The question here was which of the 11 films that contain nitrogen reaches a band gap of 1.33 eV to within 0.09 eV. I used PBEsol in Quantum ESPRESSO 7.5 and calculated the candidates one after the other.

For each candidate, the mean nearest-neighbour distance is known from earlier calculations, as shown in the following table.

```
candidate	crystal structure	film	mean nearest-neighbour distance (Å)
Si2N2O(010)	Cmc2_1	11.0 Å	1.654
MgGeN2(010)	Pna2_1	10.0 Å	1.879
V2N(110)	I4_1/amd	4.2 Å	1.883
WN(11-20)	WC type	11.4 Å	2.132
Mg3BN3(110)	P4/mmm	4.4 Å	1.752
AlGa2As2N(100)	Imm2	5.6 Å	2.175
ZrTi3N4(010)	C2/m	6.1 Å	2.007
Sc3AlN4(010)	P2_1/m	4.6 Å	1.966
ScAlN2(101)	I4_1/amd	7.7 Å	1.971
HfTi2N3(001)	Immm	18.3 Å	2.107
InAlN2(010)	Pna2_1	10.0 Å	1.917
```

Earlier results for films that contain nitrogen show that those with a larger mean nearest-neighbour distance mostly have a smaller band gap. I used this to guide my choice.

For ZrTi3N4(010), the first candidate, I got a band gap of 0.00 eV. Since the result was below the target, I moved to a smaller mean nearest-neighbour distance and tried MgGeN2(010) (1.879 Å), which gave 2.17 eV. Using the last two results for a linear estimate, I expected the target at a mean nearest-neighbour distance of about 1.929 Å. Among the remaining crystals, InAlN2(010) with 1.917 Å was the nearest, and its result was 1.28 eV. This crystal is the one I was looking for, so the search ended there.